**The share of S replaced by Se that brings ZrTiS6 (Pm) to a chosen lattice parameter c**

Which share of S replaced by Se puts the lattice parameter c of ZrTiS6 (Pm) at 9.19 Å, allowing 0.03 Å either way? Runs with r2SCAN+D3(BJ) in the unnamed plane-wave code provide the answer. Runs were possible at a fixed set of values, namely 0, 33.3, 50, 83.3 and 100 %.

The first run, at 33.3 %, gives 9.04 Å. That is too low. A single run does not show which way to go, so a second run follows at 50 %. It gives 9.14 Å. That was the right direction, just too short a step. So we push on to 100 %. The result is 9.37 Å. Between 50 % and 100 %, the value crosses the target. The next step is 83.3 %, within that interval. It returns 9.28 Å. The search stops here with no setting that fits. Neighbouring settings 50 % and 83.3 % give results on either side of 9.19 Å. Neither is within the tolerance. Setting 50 % comes closest, with 9.14 Å. Linear interpolation puts the target at around 62 %.